We sought the pressure at which LiZnAs (half-Heusler) had a lattice thermal conductivity at 300 K of 17.3 W/(m K), within 0.7 W/(m K), and answered the question with PBEsol in GPAW 26.7.0. No settings other than 0, 4, 8, 12 and 16 GPa could be used for the runs.

The value obtained in the first run, at 0 GPa, was 6.6 W/(m K). The opening run sat at the limit of the available settings and fell short of the target. With every remaining setting lying on one side, 8 GPa followed and gave 13.6 W/(m K). A linear estimate from the last two runs placed the target near 12.2 GPa. The run was made at the nearest available setting, 12 GPa, and gave 16.9 W/(m K). This lay within the tolerance of the target, and the search ended there after three runs.